Finding the strain along [001] under uniaxial stress at which SrWO4 (I4_1/a) reaches a target density

Target: a density of 6.23 g/cm³ ± 0.01 g/cm³ for SrWO4 (I4_1/a). Runs with PET-MAD-S 1.6 in UPET vary the strain along [001] under uniaxial stress until the target is met. Runs are possible only at 0, +1.2, +2.4 and +3.6 %.

At 0 %, the first result is 6.34 g/cm³. With the value too high, the search turns to +1.2 %, because stretching a crystal usually lowers its density. The run gives 6.31 g/cm³.

The linear estimate from the last two runs is about +4.4 %. We run at +3.6 %, the closest available setting, and get 6.23 g/cm³. The value falls within the tolerance. No further run is needed.